**Which of the crystals that contain sulfur has the wanted elastic constant C33**

Among 11 crystals that contain sulfur, which has an elastic constant C33 of 30 GPa? We accept a deviation of 5 GPa. The elastic constant C33 comes from MACE-MPA-0 calculations in MACE, one candidate at a time.

Each candidate's volume per atom, taken from earlier calculations:

<table>
<tr><th>candidate</th><th>volume per atom (Å³)</th></tr>
<tr><td>Mg2Cd2TeS3 (P3m1)</td><td>27.0</td></tr>
<tr><td>ZrHfSi2S8 (I-4m2)</td><td>21.4</td></tr>
<tr><td>LiSbS2 (P3m1)</td><td>26.6</td></tr>
<tr><td>Nb4CS2N (P-3m1)</td><td>13.5</td></tr>
<tr><td>Co3PtSiS2 (R-3m)</td><td>13.6</td></tr>
<tr><td>ZrS2 (I-42d)</td><td>30.8</td></tr>
<tr><td>NaSbS2 (R-3m)</td><td>23.5</td></tr>
<tr><td>Zn4TeS3 (P3m1)</td><td>22.3</td></tr>
<tr><td>YCu2PS2 (I4/mmm)</td><td>20.8</td></tr>
<tr><td>Hg2SeS (P3m1)</td><td>29.1</td></tr>
<tr><td>Zn2Cd2SO3 (P4/mmm)</td><td>13.9</td></tr>
</table>

Earlier results for crystals that contain sulfur link the two properties: a larger volume per atom usually means a lower elastic constant C33. We use this to choose. The first candidate is Co3PtSiS2. Its elastic constant C33 comes out as 133 GPa. The result exceeds the target, so a larger volume per atom is needed. Zn4TeS3 has 22.3 Å³ and gives 117 GPa. We need to come down, so we choose ZrS2, whose volume per atom is larger, at 30.8 Å³. This gives 32 GPa. That matches the target of 30 GPa. The search ends here.